# Target density for Cd6Te5Se (P31m) through adjustment of the biaxial strain in the (0001) plane

The question here is at which biaxial strain in the (0001) plane the density of Cd6Te5Se (P31m) reaches 5.45 g/cm³, within 0.01 g/cm³. We answer it with SevenNet-l3i5 calculations in SevenNet. We can run the calculation at 0, +0.8, +1.6 and +2.4 %, and at no other setting.

At +2.4 %, the first calculation gives 5.29 g/cm³. The result so far is too low, and stretching a crystal usually lowers its density. On that basis the search continues with +1.6 %, which returns 5.34 g/cm³. A straight line through the last two runs reaches the target at about -0.16 %. The nearest available setting is 0 %, which gives 5.44 g/cm³. With this result inside the tolerance, the search is complete. It took three runs in total.